**A search among crystals of space group I4mm for a chosen net spin moment per atom**

In this section I look among 9 crystals of space group I4mm for one whose net spin moment per atom is 0.377 μB, to within 0.060 μB. Each candidate was calculated in turn with r2SCAN, using VASP 6.6.1. The geometries come from an earlier relaxation with PBEsol. I begin with the density of states near the Fermi level of the candidates, known from earlier calculations and given in the table below.

\begin{tabular}{lr}
\hline
candidate & DOS within 0.2 eV of the Fermi level (states/eV per atom) \\
\hline
Fe4Ni3 & 0.634 \\
Al4CoNiPt2 & 0.348 \\
ZrHfCrN3 & 0.262 \\
ErMn2AlAs & 1.373 \\
KFe2BiAs & 0.490 \\
EuPtGe3 & 0.569 \\
CoNiCu & 0.717 \\
CoNiPt & 0.806 \\
KYIrO4 & 0.499 \\
\hline
\end{tabular}

My choice is guided by earlier results for crystals of space group I4mm, in which those with a higher density of states near the Fermi level mostly also show a larger net spin moment per atom. The search starts with Fe4Ni3. Its net spin moment per atom is 1.829 μB. Since the value exceeds the target, the next candidate should have a lower density of states near the Fermi level. I chose Al4CoNiPt2 (0.348 states/eV per atom) and obtained 0.119 μB. A straight line through the last two results puts the target at a density of states near the Fermi level of about 0.391 states/eV per atom. Of the remaining candidates, KFe2BiAs comes nearest, at 0.490 states/eV per atom, and it gives 0.839 μB. The search therefore ends without a match. Taken together with the rule I followed in choosing candidates, the results so far place the wanted crystal at a density of states near the Fermi level between 0.348 states/eV per atom and 0.490 states/eV per atom, yet none of the candidates I have not tried falls in that interval. The nearest result came from Al4CoNiPt2, at 0.119 μB.